This search asks which of 8 crystals of four elements has a formation energy of -2.1509 eV/atom, within 0.1000 eV/atom. We calculate the formation energy with MACE-MPA-0 in MACE, one candidate at a time.

From earlier calculations, the mean nearest-neighbour distance of every candidate is known:

```json
[
  {"candidate": "LaLu2AlO6", "structure": "P3m1", "mean nearest-neighbour distance (Å)": 2.146},
  {"candidate": "Hf2TiSnO8", "structure": "Cm", "mean nearest-neighbour distance (Å)": 2.018},
  {"candidate": "Al2In6Te7S", "structure": "Amm2", "mean nearest-neighbour distance (Å)": 2.868},
  {"candidate": "Mg2Cd3HgTe6", "structure": "Cm", "mean nearest-neighbour distance (Å)": 2.848},
  {"candidate": "TaMoCN", "structure": "R3m", "mean nearest-neighbour distance (Å)": 2.145},
  {"candidate": "NiPdPt2Si2", "structure": "P-4m2", "mean nearest-neighbour distance (Å)": 2.429},
  {"candidate": "Ga2In2SbP3", "structure": "Cmm2", "mean nearest-neighbour distance (Å)": 2.501},
  {"candidate": "Mn2InCuTe4", "structure": "I-42m", "mean nearest-neighbour distance (Å)": 2.690}
]
```

In earlier results, crystals of four elements whose mean nearest-neighbour distance is larger mostly show a formation energy that is higher. The choice of candidates relies on this. The first candidate is Al2In6Te7S, with a formation energy of -0.3705 eV/atom. Too high, so we choose LaLu2AlO6, whose mean nearest-neighbour distance is smaller at 2.146 Å. Its result is -3.3027 eV/atom. From a straight line through the last two points, the target lies at a mean nearest-neighbour distance near 2.430 Å. The nearest remaining crystal, NiPdPt2Si2 at 2.429 Å, returns -0.6368 eV/atom. The results so far and the search rule suggest that the wanted crystal should have a mean nearest-neighbour distance between 2.146 Å and 2.429 Å. No untried candidate falls in this range, so the search stops here. Across three runs, the closest value is -3.3027 eV/atom, for LaLu2AlO6.